Which share of Al replaced by Sc gives Al3GaIn2N6 (P31m) a density of 5.263 g/cm³? A deviation of up to 0.007 g/cm³ is accepted. The density is calculated with PET-OMAD-S in UPET. Calculations can be done for 0, 33.3, 66.7 and 100 % and for no other setting.

Start at 33.3 %. This gives 5.236 g/cm³. This is too low. With a single run the direction is unknown, so we test 100 % and get 5.114 g/cm³. The step went the wrong way. A run at 0 %, on the opposite side, gives 5.263 g/cm³. The target is 5.263 g/cm³, and this result lies within the tolerance. We stop here.